Our aim was to locate the share of Sb replaced by Bi at which Mg3Sb2 (P-3m1) has a lattice parameter b of 4.656 Å, allowing a deviation of 0.006 Å, and we did this through a series of PBE calculations in GPAW. Our runs are restricted to 0, 25, 50, 75 and 100 %, which means any answer must come from among these points.

Our starting point was 100 %, where the calculation gave 4.716 Å. Since the first result was too high and had come from a setting at the edge of the range, every remaining candidate lay on a single side of it. The search moved to 50 %, and this run gave 4.654 Å. That is close enough to the target of 4.656 Å, and no further runs were needed. The runs suggest, by interpolation, that the precise value of 4.656 Å would be obtained at around 51.6 %.